Setting the strain along [111] under uniaxial stress to hit a target transverse strain for Na3SbS4 (I-43m)

The transverse strain of Na3SbS4 (I-43m) should come to −0.40 %, within 0.08 %. I searched for the strain along [111] under uniaxial stress that does this, using MACE-MPA-0+D3(BJ) in MACE. We can only run it at -2, -1, +1 and +2 %.

The first run, at −1 %, gave 0.41 %. The value so far is too high. We know that a crystal that is stretched in one direction usually shrinks across it. So I tried +1 % next. It gives −0.41 %. This lies within the tolerance of the target. The search took two runs. Interpolating between runs, exactly −0.40 % would be reached at about +0.98 %.